This section determines the pressure for which the density of states near the Fermi level of Na (bcc) is 0.36 states/eV per atom within 0.01 states/eV per atom. All runs use WC in SIESTA. Runs are available at 0, 2, 4 and 8 GPa and at no intermediate or further settings.

The first run, at 0 GPa, gives 0.43 states/eV per atom. The first run used a setting at one end of the available range, and the result was too high. Only settings on one side are therefore left, and 2 GPa was run next. It gave 0.40 states/eV per atom. A linear estimate based on the last two runs gives 4.7 GPa. This is rounded to the nearest available setting, 4 GPa, which gives 0.38 states/eV per atom. Continuing in the same direction to 8 GPa gives 0.35 states/eV per atom, as the previous step was too short. This is sufficiently close to the target of 0.36 states/eV per atom, so the search ends after four runs. The interpolated setting that gives exactly 0.36 states/eV per atom is about 6.67 GPa.